The problem is to find the pressure at which the lattice parameter a of PtS (P4_2/mmc) reaches 3.406 Å, within 0.008 Å. Calculations with r2SCAN in GPAW 26.7.0 are used to answer it. Runs may be carried out at 0, 4, 8 and 16 GPa, and at no other settings.

The calculation at 0 GPa, our starting point, gives 3.492 Å.

We know from physics that pressure usually shortens the lattice parameters. With the present value too high, the appropriate next setting is 8 GPa, and the calculation there gives 3.403 Å.

This agrees with the target within the tolerance, and the search concludes.

By interpolation between the runs, a value of precisely 3.406 Å would be expected at about 7.73 GPa.